This memo reports a search for the biaxial strain in the (0001) plane at which Ga2AsP (R3m) has a minimum direct gap of 1.67 eV, to within 0.03 eV. All runs use G0W0@PBE in VASP. Structures used here had been relaxed beforehand with PBEsol. Only the following settings can be checked: -1, 0, +1 and +2 %.

At 0 %, the starting point, the result is 1.84 eV. Too high. With only one point the direction is unclear, so +2 % was tried next, giving 1.41 eV. From the last two points, a linear estimate places the target at about +0.8 %. The run at +1 %, the closest setting, returns 1.66 eV. The result meets the target (1.67 eV) within tolerance. Search complete.